Screening crystals that contain sulfur for a target mean nearest-neighbour distance

Question: which of 11 crystals that contain sulfur reaches a mean nearest-neighbour distance of 2.595 Å, to within 0.040 Å? Candidates are run one after another with SevenNet-l3i5+D3(BJ) in SevenNet.

The mean atomic mass is already known for every candidate and is listed below.

| candidate | structure | mean atomic mass (u) |
|---|---|---|
| AgCSN | P2_1/m | 41.5 |
| AlInCu2S4 | I-4 | 49.6 |
| ScAlGa2S6 | R3 | 40.4 |
| PtSn2Se5S | Cm | 95.5 |
| Cd3Se2S | P3m1 | 87.9 |
| W2Se3S | P-3m1 | 106.1 |
| Mo4TeSeS6 | Pm | 65.2 |
| In6TeSe4S | Cm | 97.0 |
| Hf3SnS8 | P-3m1 | 75.9 |
| NaCuH2S2 | Pm | 25.4 |
| H3C4S2NO | P-1 | 13.2 |

Earlier results for crystals that contain sulfur show that those with a higher mean atomic mass mostly have a larger mean nearest-neighbour distance. This helps decide which candidate to try next.

A first calculation for Hf3SnS8 gives a mean nearest-neighbour distance of 2.547 Å. Too low. We move to a higher mean atomic mass and try Cd3Se2S (87.9 u), which gives 2.596 Å. This crystal is the one we were after, and the search ends.